TiH (P4_2/mmc) and biaxial strain in the (001) plane: a step-by-step search for a wanted volume per atom

Our question is at what biaxial strain in the (001) plane the volume per atom of TiH (P4_2/mmc) reaches 9.815 Å³, allowing a tolerance of 0.030 Å³. To answer it, we run calculations with WC in SIESTA 5.4.2. Only -2.4, -1.2, 0, +1.2 and +2.4 % are available as settings for the runs, and any answer must be chosen from among them.

To get started, we calculate at 0 % and obtain 9.678 Å³.

Since the result so far is too low and since stretching a crystal usually gives it more volume, the sensible next step is +1.2 %. Running it gives 9.804 Å³. The result lies within the tolerance, which means the search is finished. Reaching 9.815 Å³ took two runs.